In this exercise, the pressure is varied until the density of GaAlN2 (R-3m) lies within 0.010 g/cm³ of 5.854 g/cm³. The density is calculated with PET-OMat-S in UPET. The settings that can be run are 0, 3, 6 and 12 GPa, and nothing in between.

We start at 0 GPa and obtain 5.706 g/cm³.

So far the result is too low, and it is known that pressure raises the density. The search therefore continues with 6 GPa and obtains 5.851 g/cm³. That is close enough to 5.854 g/cm³ to lie within the tolerance, so the search stops after two runs.